We search for the biaxial strain in the (001) plane that brings the Fermi velocity of Al2NiRu (P4/mmm) to 5.423 ×10⁵ m/s within 0.004 ×10⁵ m/s, using PBE in FLEUR MaX-R8.1. A prior PBEsol relaxation fixes the structures used here. The setup permits calculations at -3, -2, -1 and 0 % and at no other settings.

We start at 0 % and obtain 5.336 ×10⁵ m/s. Because the first run sits at an end of the range and falls short, the search continues on the one remaining side. Setting -1 % follows and yields 5.366 ×10⁵ m/s.

The linear estimate from the last two runs puts the target near -2.9 %. We run the closest setting, -3 %, and get 5.420 ×10⁵ m/s. That meets the target of 5.423 ×10⁵ m/s within the tolerance, and the search stops.